# Finding the biaxial strain in the (0001) plane at which KSrCO3F (P-6m2) reaches a set volume per atom

For KSrCO3F (P-6m2), the biaxial strain in the (0001) plane is sought that brings the volume per atom to 16.247 Å³, within 0.050 Å³, using SevenNet-0 calculations in SevenNet 0.13.0. Only the settings -3, -2, -1 and 0 % can be computed.

The search starts at 0 %, which gives 16.684 Å³.

So far the result is too high. Because stretching a crystal usually gives it more volume, the search moves to −1 %. The result there is 16.410 Å³.

By a linear estimate the target lies at about −1.6 %. The run at −2 %, the nearest setting, gives 16.140 Å³.

The settings −2 % and −1 % are neighbours, and the target of 16.247 Å³ falls between their results. Neither is within tolerance. The best available is −2 %, with 16.140 Å³. Interpolation between the two suggests about −1.6 %.